Density of Cu2HgGeS4 (I-42m) as a function of biaxial strain in the (100) plane

The runs below seek the biaxial strain in the (100) plane at which Cu2HgGeS4 (I-42m) has a density of 5.56 g/cm³, within 0.01 g/cm³. All of them were carried out with PBEsol in the unnamed code. Runs can be carried out at -2, -1, 0, +1 and +2 % and at no other settings.

The first run, at 0 %, gives 5.64 g/cm³. The value so far was too high, and since stretching a crystal usually lowers its density, the search moved to +1 %, which gave 5.60 g/cm³. A linear estimate from the last two runs places the target near +2.0 %, so the next run is made at the nearest available setting, +2 %. It yields 5.56 g/cm³. This is within the tolerance of the target, so the search ended here after three runs.